## The effective hole mass across crystals of space group P2/m: finding a match

We search 10 crystals of space group P2/m for an effective hole mass of 1.107 mₑ, allowing a deviation of 0.020 mₑ. The calculations, one candidate at a time, use PBE+D3(BJ) in VASP. The table below lists the band gap of every candidate, taken from earlier calculations.

| candidate | band gap (eV) |
|---|---|
| Hf3PtS8 | 0.902 |
| SnPb3I8 | 1.996 |
| BiSbTeSeS | 0.593 |
| W2Se3S | 0.816 |
| MgZnBr4 | 3.300 |
| ZrPtS4 | 0.589 |
| WMoTeSe3 | 0.694 |
| Hf3SnS8 | 0.443 |
| AgAsH4O4 | 0.979 |
| W2SeS3 | 0.815 |

Earlier results for crystals of space group P2/m show that those with a larger band gap mostly have a larger effective hole mass, and we use this to guide the choice of candidates. We begin the search with SnPb3I8, obtaining an effective hole mass of 1.041 mₑ. Since we are below the target, the next candidate should have a larger band gap. We choose MgZnBr4, whose band gap is 3.300 eV, and get 1.125 mₑ. This crystal is therefore the one we were looking for, and the search ends here.